Selecting from crystals that contain silicon by density

We look for a crystal among 10 crystals that contain silicon with a density of 5.5 g/cm³, to within 0.2 g/cm³. Each candidate is calculated separately, using r2SCAN in VASP 6.6.1. The following table gives the known mean atomic mass of each candidate.

| candidate | mean atomic mass (u) |
|---|---|
| CoIrSi (P6_3/mmc) | 93 |
| SrAuSi3 (I4mm) | 74 |
| Si2SnPbO8 (Pm) | 43 |
| Ca3SiN (Pm-3m) | 32 |
| Mg3FeSi2O8 (Pmc2_1) | 22 |
| Si3GeN4O2 (P1) | 24 |
| Ti4IrW3Si8 (Pm) | 72 |
| Si12GeSn (R3m) | 38 |
| ZrSiGe2O8 (Pm) | 33 |
| RuMoSi (half-Heusler) | 75 |

To choose the next candidate, the workflow relies on earlier results for crystals that contain silicon: in these, a higher mean atomic mass mostly comes with a higher density.

For the first candidate, CoIrSi, the calculation gives 12.9 g/cm³. Since the value is too high, we pick ZrSiGe2O8, whose mean atomic mass is lower at 33 u. The calculation gives 5.5 g/cm³. Since this matches 5.5 g/cm³ within the tolerance, the search ends with this crystal.